Search over pressure for a target mean nearest-neighbour distance in GeO2 (rutile)

Goal: find the pressure at which GeO2 (rutile) has a mean nearest-neighbour distance of 1.860 Å within 0.001 Å, using LDA calculations in Quantum ESPRESSO 7.5. Runs are possible only at 0, 2, 4 and 8 GPa.

A first calculation at 4 GPa returns 1.867 Å.

It is known that pressure usually brings the atoms closer together. With the current value too high, that points to 8 GPa, and the run there gives 1.861 Å.

The target of 1.860 Å is met within the tolerance, and the search is complete after two runs.